To find where the mean nearest-neighbour distance of NbSn2Se5S (single layer) equals 2.6317 Å within 0.0010 Å, we vary the biaxial strain in its plane and calculate each setting with PBE in CP2K. We compute this quantity only at -2, -1, 0, +1 and +2 %.

A first calculation at 0 % gives 2.6257 Å.

Because stretching a crystal usually moves its atoms apart and the present value is too low, we choose +1 % as the next setting. It gives 2.6317 Å. With this value inside the tolerance around the target of 2.6317 Å, the search concludes.